### The biaxial strain in the (0001) plane at which Ga2TeSe (P6_3mc) reaches the wanted maximum zone-centre phonon frequency without LO shift

The aim was a maximum zone-centre phonon frequency without LO shift of 283.72 cm⁻¹ for Ga2TeSe (P6_3mc), within 1.00 cm⁻¹, by adjusting the biaxial strain in the (0001) plane. All runs were PBE+D3(BJ) calculations in GPAW. The set-up only allows runs at -3, -1.5, 0, +1.5 and +3 %, so I can't check any intermediate values.

At 0 %, the starting point, the result was 294.26 cm⁻¹.

That is above the target. To see which way the value moves, a second run was needed, and at +1.5 % it gave 287.75 cm⁻¹.

A straight line through the last two runs reaches the target at about +2.4 %. The nearest available setting is +3 %, which gave 281.52 cm⁻¹.

So the search ends without a match. The target, 283.72 cm⁻¹, falls between the results for the neighbouring settings +1.5 % and +3 %, and neither is within the tolerance. The closest result is 281.52 cm⁻¹, for +3 %. On a straight line between the two, the target would be met at about +2.5 %.

I've listed every run below in the order it was carried out.

| strain (%) | max. phonon at Γ, no LO shift (cm⁻¹) |
|---|---|
| 0 | 294.26 |
| 1.5 | 287.75 |
| 3 | 281.52 |